For RbLuSe2 (R-3m), runs with WC in FLEUR search for the strain along [0001] under uniaxial stress that brings the band gap to 1.907 eV, within 0.004 eV. All crystal structures had been relaxed with PBE before these calculations. Runs are possible only at -3, -1.5, 0, +1.5 and +3 %.

With 0 % as the starting point, the value is 1.898 eV.
That is too low, and one run does not show which way to go, so a second run follows at -3 %. It gives 1.941 eV.
Bracketed by -3 % and 0 %, the target calls for a run at -1.5 %, which gives 1.920 eV.
Closest to the target of 1.907 eV is 0 %, at 1.898 eV, but it still lies outside the tolerance, as does the other neighbouring setting. The two settings, -1.5 % and 0 %, bracket the target. A straight line between their results meets it at about -0.6 %.